Effective electron mass screening across crystals that contain yttrium

Sought: a crystal, out of 13 crystals that contain yttrium, whose effective electron mass is within 0.1 mₑ of 0.7 mₑ. Method: PBE. Program: CP2K 2026.2. One candidate per run. The crystal structures were relaxed beforehand with PBEsol. Values of the band gap from earlier calculations are given for each candidate in the table below.

| candidate | structure | band gap (eV) |
|---|---|---|
| YSc2AlGaN5 | Cm | 0.92 |
| YScN2 | P3m1 | 1.30 |
| LaYO3 | P3m1 | 4.06 |
| Y3Al2GaIn2N8 | Cm | 1.32 |
| Y2ScGaN4 | R3m | 0.57 |
| YGaN2 | P3m1 | 0.97 |
| Y6ScGaN8 | P2/m | 0.31 |
| LaY3Al4O12 | Im-3m | 2.99 |
| LaYSiGeO7 | P1 | 4.45 |
| YScGa2O6 | R3 | 3.58 |
| Y3AlGa2In2N8 | Cm | 1.34 |
| LaYAl2O6 | Imm2 | 4.19 |
| La2YScO6 | P2_1/c | 4.51 |

For crystals that contain yttrium, earlier results indicate that the effective electron mass is mostly larger when the band gap is larger. This is used to select candidates.

1. Run 1: Y6ScGaN8, effective electron mass 0.2 mₑ.
2. The value is below the target. The next candidate, LaY3Al4O12, has a larger band gap (2.99 eV) and gives 0.4 mₑ.
3. Too low. Moving to a larger band gap, LaYAl2O6 (4.19 eV) is calculated next and gives 0.7 mₑ.

With a deviation from 0.7 mₑ inside the tolerance, this crystal is the one sought.